## Candidates from films with (100) faces that contain arsenic with a prescribed electron affinity

Which of 16 films with (100) faces that contain arsenic has an electron affinity of 4.62 eV within 0.06 eV? To answer this, candidates were calculated one after another using HSE06@PBE as implemented in GPAW. All calculations used structures that had been relaxed beforehand with PBEsol.

The band gap of each candidate, as known from earlier calculations, is listed in the table below.

| candidate | crystal structure | film | band gap (eV) |
|---|---|---|---|
| NaZnAs(100) | P4/nmm | 10.3 Å | 0.8 |
| AlGa2AsP2(100) | I-4m2 | 5.9 Å | 0.9 |
| Ga3SbAs2(100) | C2 | 6.2 Å | 0.6 |
| BAsO4(100) | I-4 | 4.5 Å | 4.7 |
| Al2Ga2In2As3P3(100) | – | 8 Å, P at the surface | 1.7 |
| Ga3AsP2(100) | Cmc2_1 | 5.8 Å | 1.6 |
| Ga5Sb4As(100) | I-4 | 19.0 Å | 1.1 |
| BaZnAsF(100) | P4/nmm | 4.2 Å | 1.7 |
| AlGa4As5(100) | Imm2 | 4.0 Å | 2.3 |
| AlGa2SbAs2(100) | Pmn2_1 | 8.2 Å | 1.5 |
| Al2BSbAs2(100) | Imm2 | 7.8 Å | 1.4 |
| AlGa2As2P(100) | I-4m2 | 4.0 Å | 2.4 |
| Ga2AsP(100) | P-4m2 | 9.8 Å | 1.4 |
| AlIn2As3(100) | I-4m2 | 8.4 Å | 1.6 |
| Al2In3As5(100) | Imm2 | 4.2 Å | 2.2 |
| Al5As2P3(100) | Imm2 | 7.9 Å | 2.0 |

Previous results for films with (100) faces that contain arsenic show a general tendency for the electron affinity to be smaller when the band gap is larger, and candidates were chosen with this in mind.

The calculation for Al5As2P3(100), the first candidate, gives 4.04 eV. Since the result is too low, a candidate with a smaller band gap was selected, namely Ga5Sb4As(100) (1.1 eV), which gives 3.90 eV. That Ga5Sb4As(100) lies further from the target than expected shows that the band gap is not all that matters. As the result falls short of the target, we turned to NaZnAs(100), whose band gap is smaller (0.8 eV). The calculated value is 3.28 eV. The result for NaZnAs(100) moved away from the target, contrary to the rule of thumb, so the band gap is evidently not the only factor. Being below the target, this result points to a smaller band gap. Ga3SbAs2(100), with 0.6 eV, was therefore calculated next and gives 4.58 eV. The search is thus completed with Ga3SbAs2(100), whose value of 4.58 eV meets the target, after four runs.